The task is to find the biaxial strain in the (100) plane at which Zr3Hf2MoN6 (Cm) has a volume per atom of 11.495 Å³, within 0.020 Å³. I use PET-OMat-S calculations in UPET 0.3.1 for it. Keep in mind that the setup allows -2.25, -1.5, -0.75 and 0 % and nothing else.

Starting at 0 %, I get a value of 11.587 Å³. So far the value comes out too high. I choose -1.5 % next because stretching a crystal usually gives it more volume, and it gives 11.380 Å³. Drawing a straight line through the last two results, I expect the target near -0.67 %. I run the nearest available setting, -0.75 %, and get 11.482 Å³. That result is close enough to 11.495 Å³, and the search ends after three runs.

I put all the runs described so far into the following table, in the order I made them.

```
strain (%)  volume per atom (Å³)
0                         11.587
-1.5                      11.380
-0.75                     11.482
```